**Density of Sr2TiO4 (I4/mmm) as a function of strain along [100] under uniaxial stress**

For Sr2TiO4 (I4/mmm), we look for the strain along [100] under uniaxial stress at which the density equals 4.927 g/cm³ within a tolerance of 0.004 g/cm³. The answer is found by running r2SCAN calculations in VASP at several settings. Calculations in this data set can be run only at -1, 0, +1 and +2 %, and no intermediate settings are available.

The first run, at 0 %, gives 4.985 g/cm³.

The value so far was too high, and since stretching a crystal usually lowers its density, the search moved to +1 %, which gave 4.957 g/cm³.

A linear estimate from the last two runs places the target near +2.1 %, so the next run is made at the nearest available setting, +2 %. It yields 4.929 g/cm³.

This meets the target of 4.927 g/cm³ within the tolerance, and the search stopped after three runs in total.